## Target volume per atom for SrCaTiSnO6 (Pmmm), varying the pressure

Goal: find the pressure at which the volume per atom of SrCaTiSnO6 (Pmmm) reaches 12.274 Å³, within 0.030 Å³. Calculations with rigid-ion Morse in LAMMPS 22 Jul 2025 answer this. Calculations are available at 0, 2.5, 5, 7.5 and 10 GPa and at no other settings.

At 0 GPa the result is 12.454 Å³. Next run: 5 GPa, chosen because the value is too high and pressure lowers the volume per atom. It gives 12.107 Å³. Drawing a straight line through the last two results puts the target near 2.6 GPa. Next run at 2.5 GPa, the nearest available, gives 12.273 Å³. This is within the tolerance, so the search ends.